Using PBEsol in VASP 6.6.1, runs at several settings of pressure are made until the density of Cs2AgBiBr6 (Fm-3m) lies within 0.03 g/cm³ of 5.03 g/cm³. The setting must be one of 0, 1.5, 3 and 4.5 GPa, as no other runs are possible.

Starting at 1.5 GPa, the result is 5.29 g/cm³.

So far the result is too high, and pressure raises the density. This points to 0 GPa as the next setting. It gives 5.04 g/cm³.

That result is close enough to the target of 5.03 g/cm³, and the search stops after two runs.